This section determines the pressure at which the lattice parameter a of GaInAsP (Pmm2) reaches 4.0611 Å, within 0.0020 Å. The answer is obtained from HSE06 calculations in VASP. The available runs are restricted to the settings 0, 0.5, 1 and 2 GPa.

The initial run is made at 2 GPa and gives 4.0261 Å. As the current value is too low and pressure usually shortens the lattice parameters, the search moves to 1 GPa. The result there is 4.0427 Å.

The last two results, joined by a straight line, reach the target at roughly -0.11 GPa. At 0 GPa, the nearest available setting, the result is 4.0617 Å. This lies within the tolerance, and the search is complete after three runs.